Search of films with (11-20) faces for a crystal of given surface energy

Question: which of 11 films with (11-20) faces reaches a surface energy of 0.34 J/m², within 0.06 J/m²? I compute candidates one by one using PET-OMAD-S in UPET 0.3.1. Known mean nearest-neighbour distances from earlier calculations, one per candidate:

| candidate | crystal structure | film | mean nearest-neighbour distance (Å) |
|---|---|---|---|
| Al7Cu(11-20) | R-3m | 4.3 Å | 2.7051 |
| Mg2PBr(11-20) | R3m | 4.2 Å | 2.4343 |
| CaMgTe2(11-20) | P3m1 | 7.1 Å | 2.8033 |
| VN(11-20) | WC type | 8.2 Å | 1.9713 |
| MgScGaO4(11-20) | R3m | 5.0 Å | 1.9318 |
| Al4Bi2SbP(11-20) | P3m1 | 6.5 Å | 2.5669 |
| RbLaCl4(11-20) | R-3m | 7.6 Å | 2.8677 |
| WMoN2(11-20) | P3m1 | 7.3 Å | 1.9661 |
| AlBP2(11-20) | P3m1 | 13.9 Å | 2.0598 |
| NaCoO2(11-20) | R-3m | 5.9 Å | 1.9577 |
| Ti2NCl(11-20) | P-6m2 | 9.0 Å | 2.1514 |

Guide for the choice: in earlier results for films with (11-20) faces, crystals with a larger mean nearest-neighbour distance have mostly had a lower surface energy.

My first run is for AlBP2(11-20). The surface energy is 0.65 J/m². That is too high, so I turn to a crystal with a larger mean nearest-neighbour distance: Ti2NCl(11-20), at 2.1514 Å. It gives 1.13 J/m². For Ti2NCl(11-20), the value went the wrong way, which shows that the mean nearest-neighbour distance is only part of the picture. The next candidate, Mg2PBr(11-20), has a larger mean nearest-neighbour distance (2.4343 Å), as the last result was too high. It gives 0.38 J/m². This crystal fits the requirement. Search complete.